The task is to find, among 13 crystals that contain gold, one with a Debye temperature of 182.34 K, give or take 3.00 K. Candidates are calculated one by one with EAM in LAMMPS 22 Jul 2025. For every candidate, the mean atomic mass is known in advance:

```
candidate	structure	mean atomic mass (u)
Ag3Au	P4/mmm	130
Fe2Ni2AuPt3	Pmm2	126
Ag5Au4	I4/mmm	147
Cu7Au	Fm-3m	80
Fe2Ni3Au3	P-4m2	110
Au7Pt	Fm-3m	197
TiAu3Pt5	Imm2	179
Ni3Au	Pmmm	93
FeAu7	Fm-3m	179
AuPd3	Cu3Au type	129
AgAuPt2	P2/m	174
Ti6AgAu	Fm-3m	74
AgAuPd2	Pmm2	129
```

Looking at earlier results for crystals that contain gold, a higher mean atomic mass generally comes with a lower Debye temperature. This trend, limited to crystals that contain gold, shapes the search.

1. The search opens with Fe2Ni3Au3, and the result is 233.16 K.
2. To bring the value down, the next choice has a higher mean atomic mass: AgAuPt2, at 174 u, giving 214.31 K.
3. The last result is too high. Going to a higher mean atomic mass means Au7Pt, with 197 u, and its result is 159.19 K.
4. Since the value is below the target, a crystal with a lower mean atomic mass comes next. TiAu3Pt5, whose mean atomic mass is 179 u, yields 180.87 K.

This crystal is the one the search set out to find.